## Biaxial strain in the (0001) plane required for a given density of KBrO3 (R3m)

This search looks for the biaxial strain in the (0001) plane that gives KBrO3 (R3m) a density of 3.256 g/cm³, allowing 0.006 g/cm³. All runs are done in GPAW with r2SCAN. For this search, runs are limited to 0, +1.2, +2.4 and +3.6 %.

Run 1 is made at 0 %. Result: 3.273 g/cm³. So far the result is too high. It is known that stretching a crystal usually lowers its density. The next setting is therefore +1.2 %, and it yields 3.241 g/cm³. Neither 0 % nor +1.2 % reaches the tolerance, although the target of 3.256 g/cm³ lies between their results and the two settings are neighbours. The search therefore ends without a match. Closest: +1.2 %, with 3.241 g/cm³. By linear interpolation, the target would be reached at about +0.6 %.